Calculations with PET-MAD-S 1.6, carried out in UPET 0.3.1 for one candidate after another, are used to find which of 13 crystals of space group I-4m2 that contain sulfur has a Young's modulus of 98.48 GPa within 2.00 GPa. The table that follows lists the mean nearest-neighbour distance of each candidate, taken from earlier calculations.

| candidate | mean nearest-neighbour distance (Å) |
|---|---|
| In2CuSbS2 | 2.49 |
| ZnCd2S3 | 2.45 |
| In2CuPS2 | 2.42 |
| ZnHg4S5 | 2.50 |
| Ga2CuAsS2 | 2.34 |
| Zn3Cd2SeS4 | 2.42 |
| Zn5TeSe2S2 | 2.42 |
| In2CuAsS2 | 2.44 |
| Zn3Be2Se4S | 2.32 |
| Ga2CuPS2 | 2.31 |
| Hg3SeS2 | 2.59 |
| Mg2Zn3SeS4 | 2.39 |
| MgScS2I | 2.57 |

Previous results for crystals of space group I-4m2 that contain sulfur indicate that a larger mean nearest-neighbour distance mostly comes with a lower Young's modulus. Candidates are chosen with this in mind.

The search starts with In2CuPS2. Its Young's modulus is 71.39 GPa.

The result lies below the target. The next candidate therefore has a smaller mean nearest-neighbour distance, namely Zn3Be2Se4S at 2.32 Å, and gives 99.93 GPa.

This crystal is the one sought, and the search ends after two runs.